Screening of crystals that contain tantalum for a target maximum zone-centre phonon frequency without LO shift

The target is a maximum zone-centre phonon frequency without LO shift of 212.2 cm⁻¹, with a tolerance of 20.0 cm⁻¹, and the candidates are 10 crystals that contain tantalum. Their maximum zone-centre phonon frequency without LO shift is calculated individually with PET-OMAD-S in UPET 0.3.1.

Earlier calculations provide the volume per atom for all candidates. These values are collected below.

```
candidate  structure  volume per atom (Å³)
TiTaSi2         Cmmm                 14.98
ZrTaSiGe        Pmmm                 17.03
Ta3Si5        P4/mmm                 14.80
TaVSi2Ge2         Cm                 14.32
ZrTaSi2         Amm2                 16.51
ZrTaWSi6          P2                 14.50
TaSe4         P4/mcc                 22.02
TaNbWC3         P3m1                 10.74
TaNbSi2C4       P3m1                 12.22
Ta2ZnSn         Pmmm                 17.38
```

Within crystals that contain tantalum, those with a larger volume per atom have in earlier results mostly shown a lower maximum zone-centre phonon frequency without LO shift. The next candidate is chosen with this in mind.

The first candidate is TaVSi2Ge2, whose maximum zone-centre phonon frequency without LO shift comes out as 350.9 cm⁻¹. The result exceeds the target. The next candidate is therefore ZrTaSiGe, whose volume per atom is larger at 17.03 Å³. Its result is 351.9 cm⁻¹. Against the expected tendency, ZrTaSiGe lies further from the target than the previous candidate. The volume per atom is thus not the only factor, and the search goes on. Being above the target, the result points to a crystal with a larger volume per atom. For Ta2ZnSn, with 17.38 Å³, the calculation gives 205.6 cm⁻¹. This crystal is therefore the one sought, and the search ends.